## ZnHgSeS (Pmm2): strain normal to the plane controlled by biaxial strain in the (001) plane

Question: at which biaxial strain in the (001) plane does the strain normal to the plane of ZnHgSeS (Pmm2) reach 4.2 %, within 0.4 %? Calculations with r2SCAN in GPAW 26.7.0 answer it. Runs are possible only at the following settings: -3, -1.5, +1.5 and +3 %.

Starting at +3 %, the result is -4.0 %. So far the value is too low, and a crystal that is stretched in a plane usually gets thinner across it. Hence the next run uses -1.5 %. Result: 2.0 %.

A linear estimate from the last two runs gives about -3.2 %. The next run uses the nearest setting, -3 %, and gives 3.9 %. This lies within the tolerance of the target, so no further run is needed. Total: three runs.